The question here is which biaxial strain in the (001) plane gives PdP2 (C2/c) a mean nearest-neighbour distance of 2.258 Å, within 0.001 Å, and we settled it with PBEsol calculations in VASP. The available runs are restricted to 0, +0.5, +1 and +1.5 %, and intermediate settings were not computed.

The first run, at 0 %, gives 2.250 Å.

The value so far is too low, and since stretching a crystal usually moves its atoms apart, the next run moved to +0.5 %, which gave 2.253 Å.

By a linear estimate from the last two results the target lies near +1.33 %, so the next run was at +1.5 %, the closest available, giving 2.259 Å.

With this the target of 2.258 Å is met within the tolerance, and the search is complete.